The question for HgSe (zinc blende) is at which share of Se replaced by S its longitudinal speed of sound reaches 3.381 km/s, within 0.030 km/s. We are answering it with Stillinger-Weber calculations in LAMMPS. The available settings are 0, 25, 50, 75 and 100 %, and nothing in between can be run.

We started at 50 % and got 3.311 km/s.

This falls short of the target, and a single run gives no direction, so we added a run at 75 %. The result is 3.460 km/s. This search finds no suitable setting. The results for 50 % and 75 %, which are neighbours, enclose 3.381 km/s without either falling inside the tolerance. 50 % gets closest, with 3.311 km/s, and a linear interpolation suggests about 62 % would be needed.